Our target is a maximum gap near the Fermi level of 2.40 eV, within 0.09 eV, among 10 point defects in crystals that contain boron. The maximum gap near the Fermi level is calculated one crystal at a time with LDA in CP2K 2026.2.

Here is the distance to the site's neighbours for each candidate, taken from earlier calculations.

| candidate | crystal structure | defect | mean distance to neighbours (Å) |
|---|---|---|---|
| AlBN2 | C222 | 12.5% Si, +3% biaxial strain in the (110) plane | 1.76 |
| BAs | zinc blende | 12.5% Te | 2.20 |
| AlBPN | P-6m2 | 8.33% Ti, +1.5% biaxial strain in the (0001) plane | 1.89 |
| BSb | zinc blende | Zn-doped, cell of 54 atoms | 2.43 |
| B5As2P3 | Imm2 | 6.67% S | 1.98 |
| B6P5N | Cm | 20% S | 1.98 |
| Ca3BN3 | P4/mmm | Si-doped, cell of 28 atoms | 1.79 |
| GaBAs2 | R3m | Sn-doped, cell of 28 atoms | 2.50 |
| Al3BAs2P2 | P3m1 | Si-doped, cell of 32 atoms | 2.25 |
| GaBO3 | R-3c | 16.7% N | 1.44 |

For point defects in crystals that contain boron, earlier results suggest a simple rule: a larger distance to the site's neighbours mostly means a smaller maximum gap near the Fermi level. We follow it here. First up is BAs with 12.5% Te, with a maximum gap near the Fermi level of 1.13 eV. The value is too low. Going to a smaller distance to the site's neighbours, the next candidate is AlBN2 with 12.5% Si at 1.76 Å, giving 2.46 eV. That is within the tolerance, so the search is over.